The search looks among 9 crystals of space group P6_3/mmc that contain carbon for one with a shortest interatomic distance of 2.109 Å, to within 0.010 Å. Candidates are calculated one after the other with PBEsol in the unnamed code.

The candidates and their known mean atomic mass are as follows:

| candidate | mean atomic mass (u) |
|---|---|
| Ti3GeC2 | 40.04 |
| Nb4AlC3 | 54.33 |
| Cr2GeC | 47.16 |
| Hf2PbC | 144.05 |
| Hf2SnC | 121.93 |
| Ta2GaC | 110.91 |
| Ti2GaC | 44.37 |
| Ti2InC | 55.64 |
| AlCr2C | 35.75 |

Earlier results for crystals of space group P6_3/mmc that contain carbon show that those with a higher mean atomic mass mostly have a larger shortest interatomic distance. This guides the choice of the next candidate.

For the first candidate, Hf2PbC, the result is 2.267 Å.

To bring the value down, a crystal with a lower mean atomic mass is chosen: Ta2GaC, at 110.91 u. It gives 2.164 Å.

Too high, so Ti2InC is tried next, with a lower mean atomic mass of 55.64 u. Its result is 2.106 Å.

This crystal is the one that was looked for, so the search ends after three runs.